For LiAlO2 (R-3m), the aim is a minimum direct gap of 6.8 eV, within 0.1 eV. The biaxial strain in the (0001) plane is varied, and each setting is calculated with PBE in FLEUR MaX-R8.1. All calculations start from structures that had been relaxed with PBEsol. Runs can be carried out at -2.4, -1.2, 0, +1.2 and +2.4 %, and at no other setting.

The initial run is made at 0 % and gives 6.6 eV. This value is too low. One run does not show which way to move, so a second run is made at −1.2 %. It gives 6.8 eV. This meets the target of 6.8 eV within the tolerance. Two runs were needed in total.